# HfTi3Si4 (Pm): share of Si replaced by Ge required for a specified lattice parameter b

Calculations with MACE-MPA-0 in MACE are used to find the share of Si replaced by Ge at which HfTi3Si4 (Pm) has a lattice parameter b of 3.6533 Å, within 0.0008 Å. The set of permitted settings is limited to 0, 6.25, 12.5 and 25 %.

The first run, at 0 %, gives 3.6503 Å. Only settings on one side of the first run remain, since that run sat at the end of the range and fell below the target. Running 12.5 % gives 3.6580 Å. Drawing a straight line through the last two results puts the target near 4.9 %. The next run uses 6.25 % and gives 3.6537 Å. The target of 3.6533 Å is met within the tolerance after three runs.